I used r2SCAN in VASP to find which of 13 crystals of three elements reaches a formation energy of -1.7014 eV/atom. The tolerance was 0.1000 eV/atom, and each run covered one candidate.

The mean nearest-neighbour distance of every candidate is already known from earlier calculations. I have listed them below.

```
candidate	structure	mean nearest-neighbour distance (Å)
Sc4AlN5	I4/m	2.1618
HfTiO4	R-3m	2.0977
La3Pt3Bi4	I-43d	2.9423
La4BiSb3	Pm-3m	3.2916
LiAuBr2	R-3m	2.8050
Sn2OF2	P4_2/nmc	2.2281
Nb4P2O	P-6m2	2.2731
Cd3SeS2	C2/m	2.7216
InAgBi2	P-6m2	2.9941
ZnGe3O7	C2	1.7764
Hf2SnO6	P-3m1	2.1763
Zr3W2N5	P-6m2	2.2137
Al4SbP3	Amm2	2.4078
```

For crystals of three elements, earlier results link the two properties. Those with a larger mean nearest-neighbour distance mostly have a higher formation energy. I picked candidates on that basis.

The first candidate is LiAuBr2. Its formation energy comes out as -0.8265 eV/atom. The result is above the target. I moved to a crystal with a smaller mean nearest-neighbour distance, Al4SbP3 with 2.4078 Å. It comes out at -0.5517 eV/atom. With Al4SbP3, the rule of thumb failed. Other factors besides mean nearest-neighbour distance matter here. Since the result is too high, we look for a smaller mean nearest-neighbour distance. ZnGe3O7 has 1.7764 Å. Its result is -1.7702 eV/atom. That settles it, after three runs in total.